Our goal was a transverse strain of 0.544 %, within 0.060 %, for Ir2B3 (C2/m). The question was which strain along [001] under uniaxial stress gave this, and we found out by calculation with PBE in VASP 6.6.1. We restricted ourselves to -1.5, -0.75, +0.75 and +1.5 %, because no calculations could be carried out at any other setting.

We started at +1.5 % and got -0.647 %. We were too low at this stage. Since a crystal that is stretched in one direction usually shrinks across it, we moved to -0.75 %, on the side that should correct this. That run gave 0.257 %. The last two runs defined a straight line, which met the target at about -1.46 %. We chose -1.5 % as the nearest setting, and it gave 0.548 %. That result fell within the tolerance of the target, and we ended the search after three runs.